# Which share of La replaced by Y brings LaTeO (Cmce) to the wanted lattice parameter c?

We look for the share of La replaced by Y at which the lattice parameter c of LaTeO (Cmce) reaches 6.1763 Å, within 0.0100 Å, and answer this with r2SCAN calculations in VASP. We restrict the search to 0, 25, 50, 75 and 100 %, since the setup allows runs at these settings only.

We begin with a run at 100 %, which gives 6.1078 Å. At the outermost setting the first run gives a value that is too low. The remaining candidates all lie on one side, and the next run, with 75 %, gives 6.1772 Å.

This is within the tolerance, so the search ends. An interpolation between the runs puts the exact value of 6.1763 Å at about 75.3 %.